## Finding the thickness of a film with (010) faces that gives AlGaPN (Cm) a chosen ionisation energy

We look for the thickness of a film with (010) faces that brings the ionisation energy of AlGaPN (Cm) to 5.2 eV within 0.1 eV, calculating with PBEsol in Quantum ESPRESSO. The possible settings for a run are limited to 3.5, 5.2, 7 and 8.7 Å, so the answer has to be found among these values.

At 3.5 Å, the starting point, the calculation gives 5.8 eV. The value obtained at the extreme setting used first is too high. This leaves only the settings on one side to be examined, beginning with 5.2 Å, for which the calculation gives 5.2 eV. The deviation from the target is now within the tolerance. The search therefore ends after two runs.